Among 9 crystals of space group Pc, we want one whose band gap comes to 0.74 eV, within 0.10 eV. The calculations use PBEsol in GPAW, one candidate at a time. The mean atomic mass is already known for every candidate. Here it is:

```
candidate    mean atomic mass (u)
Ga4As3P                     66.83
Ta2AsP                     116.95
As4SeS                      68.45
Zn2Cd4Se3S3                 76.12
TaAsO4                      53.31
Al3InO6                     29.18
Bi4SeS                     157.83
Sb4SeS                      99.68
HgPdP4                      71.82
```

To choose well, we use what earlier results show for crystals of space group Pc, namely that a higher mean atomic mass mostly comes with a smaller band gap. We begin with HgPdP4, and the result is 0.34 eV. We are below the target, which points to a lower mean atomic mass. The next candidate is TaAsO4, with a mean atomic mass of 53.31 u, and it gives 2.62 eV. A straight line through the last two results puts the target at a mean atomic mass of about 68.57 u. Of the crystals left, As4SeS comes nearest, with 68.45 u, and it gives 0.00 eV. If we draw a straight line through the last two results, the target falls at a mean atomic mass of about 64.17 u. The closest remaining candidate is Ga4As3P (66.83 u), which gives 0.79 eV. This is the one we were after, with the target of 0.74 eV met, and the search ends after four runs.